# Finding the share of Zr replaced by Hf at which ZrTiH2 (Pm) has a desired formation energy

Using SevenNet with SevenNet-l3i5, we searched for the share of Zr replaced by Hf that brought the formation energy of ZrTiH2 (Pm) to −0.4052 eV/atom, within a tolerance of 0.0009 eV/atom. Only the settings 0, 33.3, 66.7 and 100 % were available for the calculations.

We started at 66.7 % and obtained −0.4158 eV/atom. The first value was too low. To find the direction of change, a run at 33.3 % was added, yielding −0.4131 eV/atom. Continuing in the same direction beyond the last setting, a run at 0 % gave −0.4052 eV/atom. This value fell within the tolerance, so the search was concluded after three runs.